We search 15 crystals that contain zinc for a band gap of 2.841 eV. The tolerance is 0.100 eV. Candidates are calculated one after the other with PBE in CP2K. Before these calculations, all structures had been relaxed with PBEsol.

The known mean atomic masses of the candidates are as follows.

| candidate | structure | mean atomic mass (u) |
|---|---|---|
| Mg4ZnO5 | C2/m | 24.26 |
| MgZnAgSi | F-43m | 56.41 |
| ScZn2Al3O8 | R-3m | 27.48 |
| ZnS | R3m | 48.72 |
| Zn4Hg4Te5S3 | P3m1 | 112.38 |
| Ti6ZnNi | Pm-3 | 51.41 |
| TiZn | CsCl type | 56.62 |
| Zn2AlGa3O8 | R-3m | 35.35 |
| SrZnOsO4 | I4mm | 58.18 |
| HfZn2 | cubic Laves | 103.08 |
| CaZn3O4 | Cm | 37.53 |
| ZnAlW2 | P4/mmm | 115.01 |
| Zn5TeSe4 | I-4m2 | 77.04 |
| Mg3Zn2O5 | R-3m | 28.37 |
| Mg3ZnO4 | R-3m | 25.29 |

For crystals that contain zinc, mean atomic mass and band gap mostly move in opposite directions in earlier results. A higher mean atomic mass therefore suggests a smaller band gap.

We start with ZnAlW2. It gives 0.000 eV.

Since this is too low, a crystal with a lower mean atomic mass is taken next: MgZnAgSi, with a mean atomic mass of 56.41 u, which gives 0.000 eV.

Below the target, the search moves to a lower mean atomic mass and takes Mg4ZnO5 (24.26 u). This gives 3.404 eV.

Linear estimate: a mean atomic mass of about 29.58 u. Nearest remaining candidate: Mg3Zn2O5, at 28.37 u. Result: 2.829 eV.

It meets the target within the tolerance. The search ends after four runs.